# Finding the strain along [100] under uniaxial stress at which AlIn2As3 (Pm) reaches a set volume per atom

This search looks for the strain along [100] under uniaxial stress that gives AlIn2As3 (Pm) a volume per atom of 26.73 Å³, within 0.03 Å³. All runs use r2SCAN in VASP 6.6.1. The choice is limited to -2.4, -1.2, 0, +1.2 and +2.4 %. Runs at other settings are not possible.

Starting point: 0 %. Result: 26.44 Å³.

Current value: too low. Since stretching a crystal usually gives it more volume, the search moves toward +2.4 %. The run at +2.4 % gives 26.75 Å³.

This lies within the tolerance. The search ends.